Here I look among 13 crystals of three elements for one with a minimum direct gap of 0.52 eV within 0.07 eV, calculating each candidate in turn with PBEsol in Quantum ESPRESSO 7.5. All structures were first relaxed with rev-vdW-DF2, and I used them as they were.

The mean atomic mass of each candidate is already known and listed below.

| candidate | mean atomic mass (u) |
|---|---|
| AlBN2 (C2/m) | 16.45 |
| GeSnO2 (Pma2) | 55.83 |
| GeSnO2 (P4/nmm) | 55.83 |
| AlB3N4 (P-6m2) | 14.43 |
| GeBi2Te4 (R-3m) | 143.00 |
| ZnPbS2 (P-6m2) | 84.17 |
| GeSn3S4 (Cm) | 69.62 |
| Ga2Cd2O5 (P-3m1) | 49.36 |
| CdSnO2 (P4/nmm) | 65.78 |
| MgPbS2 (R3m) | 73.91 |
| AlBN2 (Pmma) | 16.45 |
| HfSeS (R3m) | 96.51 |
| SnPbO3 (P4mm) | 74.78 |

In earlier results for crystals of three elements, the minimum direct gap is mostly smaller when the mean atomic mass is higher. This tells me which candidate to try. For GeSn3S4, my first candidate, I obtain 0.91 eV. The value is too high, so the next candidate is ZnPbS2, with a higher mean atomic mass of 84.17 u. It yields 1.10 eV. With ZnPbS2 I went further from the target, contrary to the rule of thumb. The mean atomic mass alone does not decide the matter, and I go on. To bring the value down I need a higher mean atomic mass, so I calculate HfSeS (96.51 u) and find 0.92 eV. To bring the value down I need a higher mean atomic mass, so I calculate GeBi2Te4 (143.00 u) and find 0.49 eV. This crystal meets the requirement, and the search ends.